Search among films that contain silicon for a target work function

To find which of 13 films that contain silicon has a work function of 3.17 eV within 0.07 eV, I calculated the candidates one by one with PBEsol in VASP 6.6.1.

From earlier calculations, I have the following values of mean nearest-neighbour distance for the candidates.

| candidate | crystal structure | film | mean nearest-neighbour distance (Å) |
|---|---|---|---|
| Si2C(10-10) | P-3m1 | 5.5 Å | 1.85 |
| LaYSi(100) | I4/mmm | 6.7 Å | 3.00 |
| TiNiSi4(101) | P4/mmm | 6.3 Å | 2.35 |
| ZrCuSiP(100) | P4/nmm | 7.1 Å | 2.41 |
| BaSi(100) | Cmcm | 9.9 Å | 2.85 |
| CoNi2Si6(11-20) | P-3m1 | 5.6 Å | 2.30 |
| ScAuSi(11-20) | P-6m2 | 8.4 Å | 2.58 |
| WSiC2(11-20) | P3m1 | 4.6 Å | 1.87 |
| Pt2Si(101) | I4/mmm | 16.4 Å | 2.42 |
| ZrTiSi2Ge2(100) | C2 | 6.5 Å | 2.58 |
| CaNi2Si2(100) | I4/mmm | 5.9 Å | 2.38 |
| HfCoNiSi2(100) | P4/nmm | 7.4 Å | 2.31 |
| CaSi2(10-11) | R-3m | 6.5 Å | 2.56 |

Earlier results for films that contain silicon show that those with a larger mean nearest-neighbour distance mostly have a smaller work function. I used this to guide the choice of the next candidate.

Starting with ScAuSi(11-20), I obtain 4.41 eV. The value is above the target. Moving to a larger mean nearest-neighbour distance, I calculated LaYSi(100), whose mean nearest-neighbour distance is 3.00 Å, and found 3.13 eV. This crystal is therefore the one I was looking for.